At which pressure does the band gap of GaN (wurtzite) equal 2.04 eV, within 0.05 eV? The question is answered by PBE calculations in the unnamed code. Runs are restricted to the settings -2, -1, 0, 0.9, 2.1, 4.5, 9, 15, 22.5 and 30 GPa.

Starting at 0 GPa, the calculation gives 1.71 eV.

The result falls short of the target, but one run does not indicate the direction of change. A second run at 2.1 GPa gives 1.79 eV.

The straight line through the two most recent points crosses the target at about 8.66 GPa. A run at 9 GPa, the nearest available setting, gives 2.02 eV.

This result lies within the tolerance, and the search ended.